The aim is to find the strain along [001] under uniaxial stress at which the uniaxial stress of ScTaSi2O8 (I-4m2) equals 3.5 GPa to within 0.7 GPa. Calculations were performed with PBE in VASP 6.6.1. Calculations are available only at -2, -1, +1 and +2 %.

At -1 %, the first calculation yields -3.9 GPa. It is known that more stretching needs more tensile stress. As the value so far is too low, the next run used +1 % and yielded 3.5 GPa. With this result inside the tolerance, the search is complete. It required two runs.